Finding the biaxial strain in the (001) plane at which Na4BrCl3 (Pm-3m) reaches a target minimum direct gap

To find the biaxial strain in the (001) plane at which the minimum direct gap of Na4BrCl3 (Pm-3m) is 4.985 eV, within 0.010 eV, I ran a series of calculations with revPBE+D3(BJ) in CP2K 2026.2. Runs are possible only at 0, +1.5, +3 and +4.5 %, so that is the set of settings to choose from.

I started at +1.5 % and got 5.079 eV. The value was too high. A single run says nothing about the direction, so the second run went to +4.5 %, where the result was 4.888 eV.

On a straight line through the previous two points the target falls at about +3.0 %. Taking the nearest setting, +3 %, gave 4.980 eV. Since this lies within the tolerance, the search was complete after three runs.